Which pressure gives BaSr2Hf4PbO12 (I4/mmm) a volume per atom of 13.18 Å³, within 0.06 Å³? Runs with PET-MAD-S 1.6+D3(BJ) in UPET settle this. Restrict the search to 0, 5, 10 and 15 GPa, since these are the only settings at which runs can be carried out.

We start at 5 GPa and obtain 13.64 Å³. At present the value is too high. It is known that pressure lowers the volume per atom, so the search moves to 15 GPa. This gives 13.02 Å³.

The results at 5 GPa and 15 GPa bracket the target. At 10 GPa, between them, we obtain 13.31 Å³. The search ends without a match. Settings 10 GPa and 15 GPa sit next to each other and bracket 13.18 Å³, but both miss the tolerance. Of the two, 10 GPa comes closest with 13.31 Å³. Interpolating linearly gives an estimate of about 12.2 GPa for the target.